Determination of the strain along [100] under uniaxial stress that gives Y2Sc3N5 (C2/m) a specified density

Calculations with PBEsol in VASP are used to find the strain along [100] under uniaxial stress that brings the density of Y2Sc3N5 (C2/m) to 5.005 g/cm³ within 0.009 g/cm³. Calculations are available only at the following settings: -3, -1.5, 0, +1.5 and +3 %.

The first run, at 0 %, gives 5.096 g/cm³. At this stage the result is too high. It is known that stretching a crystal usually lowers its density. The search therefore moves to +3 %, where the value is 5.001 g/cm³. This meets the tolerance, and the search is complete after two runs.